**Matching a target density in Nb12Al3In (Pmmm) by varying the strain along [010] under uniaxial stress**

The target is a density of 7.530 g/cm³ for Nb12Al3In (Pmmm), to within 0.004 g/cm³. Runs with SevenNet-l3i5 in SevenNet 0.13.0 at different values of the strain along [010] under uniaxial stress are used to locate it. Only the settings -1.5, -0.75, 0, +0.75 and +1.5 % were available for the runs.

The initial setting is +1.5 %, and it gives 7.509 g/cm³. With the value too low, the choice of the next setting follows from the fact that stretching a crystal usually lowers its density. Accordingly, 0 % is tried next, and it yields 7.548 g/cm³.

From a straight line through the latest two values, the target falls at roughly +0.69 %. Running the nearest setting, +0.75 %, gives 7.529 g/cm³. This lies within the tolerance, which completes the search.